The task is to find the biaxial strain in the (100) plane that brings the in-plane stress of CoSbO4 (I-4m2) to -5.6 GPa, within 0.5 GPa, using PBE in VASP 6.6.1. Our options for the calculation are -1.6, -0.8, +0.8 and +1.6 %. Any answer has to be one of these.

We start at -0.8 % and get -2.7 GPa.

Here is the reasoning. The value is too high, and more stretching needs more tensile stress. Following that, we pick -1.6 % and get -5.5 GPa.

That is within the tolerance, so we stop.